# Finding the strain along the line at right angles to a shortest lattice vector under uniaxial stress that gives BiSbTe2Se (single layer) a chosen mean nearest-neighbour distance

We want to find the strain along the line at right angles to a shortest lattice vector under uniaxial stress at which BiSbTe2Se (single layer) has a mean nearest-neighbour distance of 2.9832 Å, give or take 0.0007 Å. To get there we run PBEsol calculations in GPAW. Keep in mind that runs are possible only at 0, +1.5, +3 and +4.5 %, and at no other setting.

Starting at +3 %, we get 2.9881 Å. The result is too high. It helps to recall that stretching a crystal usually moves its atoms apart. Following that, we try 0 %, which gives 2.9779 Å. From the last two runs, a linear estimate says about +1.6 %. We go to +1.5 %, as close as we can get, and the result is 2.9830 Å. That is within the tolerance of the target, so the search ends here.